### Searching crystals of space group P3m1 for a given minimum direct gap

The search covers 14 crystals of space group P3m1. For each candidate, SIESTA 5.4.2 calculates the minimum direct gap with RPBE. The target is 1.820 eV, with a tolerance of 0.200 eV. Before these calculations, the structures had been relaxed with PBEsol. The table below gives the known mean atomic mass of each candidate.

| candidate | mean atomic mass (u) |
|---|---|
| AlIn3P4 | 62 |
| AlIn5AsP5 | 69 |
| SiC | 20 |
| AlGaIn4P6 | 62 |
| TiSi3O8 | 22 |
| CaZnO2 | 34 |
| AlGaIn4N6 | 53 |
| ScGaInN3 | 45 |
| Si3CO8 | 19 |
| Zn5HgS6 | 60 |
| YGa3In2N6 | 51 |
| ScGa3In2N6 | 47 |
| Zn4Cd4Te7Se | 105 |
| MgGeN2 | 31 |

Among crystals of space group P3m1, a higher mean atomic mass mostly goes with a smaller minimum direct gap. The search uses this to choose the next candidate.

1. Candidate one is AlGaIn4N6. It yields 0.356 eV.
2. The value falls short of the target. A crystal with a lower mean atomic mass is chosen next: CaZnO2, at 34 u. It gives 2.667 eV.
3. A straight line through the last two results puts the target at a mean atomic mass of about 41 u. Among the remaining candidates, ScGaInN3 comes nearest, at 45 u. It gives 1.937 eV.

This crystal meets the tolerance. The search among candidates is complete.